We want to know at what pressure the mean nearest-neighbour distance of MoSeS (P-6m2) comes to 2.4371 Å, give or take 0.0005 Å. To find out, we run PET-OMAD-S+D3(BJ) in UPET. You can pick from 0, 1, 2 and 3 GPa, and no other settings are possible for the runs.

At 0 GPa, our first calculation gives 2.4408 Å. We know that pressure usually brings the atoms closer together. With the current value too high, that points towards 2 GPa, and the run there gives 2.4339 Å. Fitting a straight line to the last two points gives about 1.1 GPa. The closest setting we can use is 1 GPa, with a result of 2.4373 Å. The result lies within the tolerance, which completes the search.

The table below lists every run described above, in the order in which it was made.

```
pressure (GPa)  mean nearest-neighbour distance (Å)
0                                            2.4408
2                                            2.4339
1                                            2.4373
```